Task: find the pressure at which BeTe (zinc blende) has a lattice parameter a of 5.604 Å ± 0.003 Å, using PBEsol in VASP 6.6.1. Runs can be done only at 0, 0.5, 1, 1.5 and 2 GPa.

A first calculation at 0 GPa yields 5.612 Å. The value so far is too high. Since pressure usually shortens the lattice parameters, the next setting is 1 GPa, which gives 5.582 Å. A straight line through the last two results points to roughly 0.27 GPa. We take 0.5 GPa, the nearest setting available, and get 5.597 Å. Result: no suitable setting. The target 5.604 Å falls between the results of the adjacent settings 0 GPa and 0.5 GPa, both outside the tolerance. Best is 0.5 GPa, with 5.597 Å, and a linear estimate gives about 0.27 GPa.